Problem: at which pressure does the lattice parameter b of SrSnO3 (Imma) reach 7.8913 Å, within 0.0080 Å? We answer this with HSE06 calculations in VASP 6.6.1. Calculations are available only at the following settings: 0, 2.5, 5, 7.5 and 10 GPa.

We begin at 0 GPa and obtain 8.0504 Å. So far the result is too high. We know that pressure usually shortens the lattice parameters. Following that, the next run uses 5 GPa and yields 7.9663 Å.

Fitting a straight line to the last two results puts the target at roughly 9.5 GPa. Running at 10 GPa, the nearest setting, gives 7.8919 Å. This is within the tolerance, so the search ends.